**Search for a target transverse speed of sound among crystals of space group Pmmn**

Which of 12 crystals of space group Pmmn has a transverse speed of sound of 2.711 km/s, within 0.070 km/s? To answer this, the transverse speed of sound is calculated for one candidate at a time with PET-OMat-S in UPET. Each candidate's mean atomic mass, known beforehand, is given in the following table.

```
candidate   mean atomic mass (u)
TiNiSi2                    40.68
SrLaPd4Ge4                 94.27
ScInN2                     46.95
TaVNi4                     77.78
VNi3                       56.76
NiPdSi2                    55.32
HfVNi4                     77.37
Cu3Ag                      74.63
Cu3Bi                      99.90
InAs                       94.87
CuAg                       85.71
CoCu                       61.24
```

Among crystals of space group Pmmn, a higher mean atomic mass has mostly gone with a lower transverse speed of sound in earlier results. The choice of candidate follows this.

1. Calculation begins with Cu3Bi, which gives 1.699 km/s.
2. A lower mean atomic mass is needed after this low result, and HfVNi4, at 77.37 u, is calculated next, giving 2.436 km/s.
3. A linear estimate puts the target at a mean atomic mass of about 68.96 u. Of the remaining crystals, Cu3Ag is nearest, at 74.63 u, and it yields 1.773 km/s.
4. For Cu3Ag, the result departs from the target instead of approaching it, so the mean atomic mass alone does not decide the outcome. The search goes on. Because the last result is too low, ScInN2 is chosen next for its lower mean atomic mass, 46.95 u. It yields 3.986 km/s.
5. The last two results, on a straight line, point to a mean atomic mass near 62.90 u. Among the candidates not yet calculated, CoCu (61.24 u) lies nearest and gives 2.748 km/s.

This crystal is therefore the one sought, and the search ends.